Our task concerns KF (rock salt). We look for the share of K replaced by Rb at which its band gap is 6.165 eV, within 0.030 eV. The calculations use PBE and run in CP2K 2026.2. Before these calculations, the structures were relaxed. The method used for that step was PBEsol. Keep in mind that only a few settings are available. They are 0, 16.7, 66.7, 83.3 and 100 %.

Our starting point is 66.7 %. There the calculation gives 5.898 eV.

The result is below the target. We do not yet know the direction to move. We try 16.7 % and get 6.178 eV. This result is within the tolerance. No more runs are needed.